# Searching among films with (111) faces that contain cobalt for a given density of states near the Fermi level

Which of 10 films with (111) faces that contain cobalt has a density of states near the Fermi level of 1.22 states/eV per atom, within 0.04 states/eV per atom? The density of states near the Fermi level is calculated with PBEsol in Quantum ESPRESSO, one candidate at a time.

The table lists the mean nearest-neighbour distance of each candidate, taken from earlier calculations.

```
candidate    crystal structure                     film  mean nearest-neighbour distance (Å)
AlCo3(111)          Cu3Au type                    4.1 Å                                2.394
Cr6Co(111)                   –  11 Å, Co at the surface                                2.347
FeCo(111)                    –   8 Å, Fe at the surface                                2.439
CoAu(111)                    –   8 Å, Au at the surface                                2.405
FeCo3(111)          Cu3Au type                    8.0 Å                                2.424
CoPd(111)                    –   9 Å, Co at the surface                                2.536
Co2Ru3(111)                  –  11 Å, Co at the surface                                2.542
CoSi2(111)            fluorite                   15.3 Å                                2.288
TaCo3(111)          Cu3Au type                    6.2 Å                                2.487
Co(111)                    fcc                    6.0 Å                                2.427
```

Previous results for films with (111) faces that contain cobalt relate the two properties. Those with a larger mean nearest-neighbour distance mostly have a higher density of states near the Fermi level, and this directs the choice.

1. The first candidate is TaCo3(111). Its density of states near the Fermi level comes out as 1.69 states/eV per atom.
2. This is too high, so a crystal with a smaller mean nearest-neighbour distance is next: AlCo3(111), with 2.394 Å. It gives 1.12 states/eV per atom.
3. Joining the last two results by a straight line gives a mean nearest-neighbour distance of about 2.410 Å for the target. CoAu(111), whose mean nearest-neighbour distance is 2.405 Å, is the nearest remaining choice and gives 0.40 states/eV per atom.
4. The value for CoAu(111) went against the rule of thumb, away from the target. This shows that the mean nearest-neighbour distance does not account for everything. The search carries on. To raise the value, a candidate with a larger mean nearest-neighbour distance is taken: FeCo(111), at 2.439 Å. The result is 1.22 states/eV per atom.

The target was 1.22 states/eV per atom. This crystal meets it within the tolerance, so the search stops here.